## Finding the pressure that gives Hf3P2Se2S (Amm2) a target change in volume per atom

This workflow searches for the pressure that brings the change in volume per atom of Hf3P2Se2S (Amm2) to -5.0 % (tolerance 0.3 %). Each run is a PBE calculation in VASP 6.6.1. No intermediate settings are available, as runs are limited to 1.5, 3, 4.5 and 6 GPa.

Starting at 3 GPa gives a value of -3.1 %.

The value is above the target. With only one point, the direction is not yet known, so the next run is at 1.5 GPa, giving -1.6 %.

A straight line through the last two runs reaches the target at about 4.9 GPa. The nearest available setting is 4.5 GPa, which gives -4.4 %.

The change was in the right direction but too small, so we go further, to 6 GPa, which yields -5.7 %.

Between 4.5 GPa and 6 GPa, which are neighbours among the available settings, the result passes through -5.0 % without either run landing within the tolerance. The closest result is -4.4 %, from 4.5 GPa. Interpolating linearly gives an estimate of about 5.2 GPa.